The task: among 9 films that contain indium, find a crystal with an ionisation energy of 5.8 eV, within 0.1 eV. VASP with rSCAN calculates one candidate after another. A relaxation with PBE precedes these calculations and supplies the structures. The table below lists the band gap of every candidate, taken from earlier calculations.

| candidate | crystal structure | film | band gap (eV) |
|---|---|---|---|
| KInTe2(101) | I4/mcm | 11.4 Å | 1.54 |
| YInN2(100) | P4/nmm | 8.6 Å | 0.15 |
| In2Si2O7(110) | C2/m | 15.7 Å | 2.74 |
| GaInBiAs(11-20) | R3m | 8.9 Å | 0.69 |
| In6BiSb3As2(11-20) | – | 7 Å, As at the surface | 0.53 |
| In2BiSb(11-20) | – | 7 Å, Bi at the surface | 0.37 |
| InN(10-10) | wurtzite | 9.3 Å | 0.48 |
| Ga3In2As5(100) | Imm2 | 8.4 Å | 1.24 |
| Al2InAs2P(100) | Imm2 | 4.1 Å | 2.17 |

The choice follows a trend from earlier results for films that contain indium: those with a larger band gap mostly have a higher ionisation energy.

We begin with GaInBiAs(11-20) and obtain 4.7 eV. This is too low, so the next candidate has a larger band gap: KInTe2(101), with 1.54 eV. It gives 5.1 eV. Since the value is too low, we choose Al2InAs2P(100), with a larger band gap of 2.17 eV. The calculation gives 5.8 eV. With this result, the search has found the crystal it needs.